Using PBEsol in the unnamed plane-wave code, we calculate the volume per atom of PdTe (NiAs type) at several values of the strain along [0001] under uniaxial stress until it reaches 20.937 Å³, within 0.010 Å³. Here the available settings are -3.6, -2.4, -1.2 and 0 %, and results exist for no others.

A first calculation at −2.4 % yields 20.841 Å³. We know that stretching a crystal usually gives it more volume. With the value so far too low, this tells us to continue with −1.2 %, and that run yields 20.932 Å³. This is within the tolerance, so the search ends here after two runs.